Our question concerns CaO (rock salt): what strain along [111] under uniaxial stress brings its mean nearest-neighbour distance to 2.388 Å, give or take 0.001 Å? To find out, we run rigid-ion Morse calculations in LAMMPS 22 Jul 2025. Only -1.6, -0.8, 0, +0.8 and +1.6 % are available as settings for the runs, and any answer must be chosen from among them.

We begin with a run at -1.6 %, which gives 2.383 Å. Our current result is too low, and we know that stretching a crystal usually moves its atoms apart. This tells us which side of the range to search, and the next run, with -0.8 %, gives 2.385 Å.

We are closer now, but not yet there, so we continue in the same direction to 0 % and obtain 2.387 Å. This meets the target of 2.388 Å within the tolerance, and the search is complete.